This search fixes the biaxial strain in the (001) plane for which TiCoF6 (Fm-3m) reaches a maximum atomic spin moment of 2.595 μB, give or take 0.006 μB. Calculations: r2SCAN, the unnamed code. The setup allows runs at -4.5, -3, -1.5 and 0 % and at no other settings.

Starting point 0 %. Result: 2.661 μB. At the extreme setting tried first, the value is too high, so only one direction is open. The next run takes -3 % and returns 2.573 μB.

We narrow in between -3 % and 0 % with a run at -1.5 %, which yields 2.599 μB. That is within the tolerance. The search takes three runs in total. We interpolate between runs and find that exactly 2.595 μB corresponds to about -1.73 %.